Target: a volume per atom of 23.945 Å³ for Al4In3As4P3 (R3m), within 0.020 Å³, set by strain along [0001] under uniaxial stress. Runs use r2SCAN in the unnamed plane-wave code. The accessible settings are limited to -1.6, -0.8, 0, +0.8 and +1.6 %.

A first run at 0 % yields 24.061 Å³. So far the value is too high, and stretching a crystal usually gives it more volume. This points to −1.6 %, which gives 23.845 Å³. A straight line through the last two runs reaches the target at about −0.86 %. The nearest available setting, −0.8 %, gives 23.952 Å³. This meets the target within the tolerance, and no further runs are needed.

The following table collects each run described, in chronological order.

\begin{tabular}{lr}
\hline
strain (\%) & volume per atom (Å³) \\
\hline
0 & 24.061 \\
-1.6 & 23.845 \\
-0.8 & 23.952 \\
\hline
\end{tabular}